The target is a band gap of 1.403 eV, within 0.200 eV. The candidates are 14 crystals that contain aluminium. They are calculated one after the other with LDA in VASP. For each candidate, the mean nearest-neighbour distance is known from earlier calculations. The table shows these values.

| candidate | mean nearest-neighbour distance (Å) |
|---|---|
| Al2O3 (R3m) | 1.853 |
| Al2GaAs3 (P3m1) | 2.437 |
| AlPO4 (P3_121) | 1.563 |
| Sc3Al3Ga5BN12 (P31m) | 1.860 |
| TaNbAlMo3 (Cmm2) | 2.691 |
| Al4Ni2AgIr (P4/mmm) | 2.548 |
| AlGa3Sb4 (Pmm2) | 2.627 |
| AlIr (CsCl type) | 2.579 |
| Al2Ru (I4/mmm) | 2.567 |
| BaAlGeH (P3m1) | 2.137 |
| Al3Ga5Sb3As2N3 (P3m1) | 2.199 |
| Sc2AlGa3N6 (C2/m) | 2.075 |
| GaAlP2 (R3m) | 2.344 |
| Al2CS (P3m1) | 2.022 |

We rely on a trend seen in crystals that contain aluminium. There, the band gap is mostly smaller when the mean nearest-neighbour distance is larger. The trend applies only to crystals that contain aluminium.

The search begins with AlGa3Sb4. The result is 0.370 eV. Below target. We move to a smaller mean nearest-neighbour distance and calculate Al2GaAs3, at 2.437 Å. This gives 1.095 eV. Drawing a straight line through the last two points gives a mean nearest-neighbour distance near 2.356 Å. GaAlP2, at 2.344 Å, is the nearest remaining choice. It yields 1.414 eV. Its result lies within the tolerance of the target value, 1.403 eV. This crystal is the one sought.